## Finding the pressure that gives TaS2 (P6_3/mmc) the wanted maximum zone-centre phonon frequency without LO shift

This memo describes a search for the pressure at which TaS2 (P6_3/mmc) has a maximum zone-centre phonon frequency without LO shift of 415.6 cm⁻¹, within 2.0 cm⁻¹. Each run is a calculation with PBE+D3(BJ) in the unnamed code. Only the settings 0, 1.5, 3 and 6 GPa can be used for the calculations.

We start at 0 GPa, which gives 399.8 cm⁻¹. The starting setting sat at the edge of what is available, and the value it produced is too low. That leaves only settings on one side. Running 1.5 GPa next gives 405.1 cm⁻¹. The last step went the right way but not far enough, so the next run is at 3 GPa, further on. It gives 410.3 cm⁻¹. The result moved toward the target but did not reach it. Continuing in the same direction, the run at 6 GPa gives 420.6 cm⁻¹. The search ends without a setting inside the tolerance. Settings 3 GPa and 6 GPa are neighbours, and their results bracket 415.6 cm⁻¹ without either falling within range. Of the two, 6 GPa comes closest with 420.6 cm⁻¹. Interpolating linearly between them puts the target at about 4.5 GPa.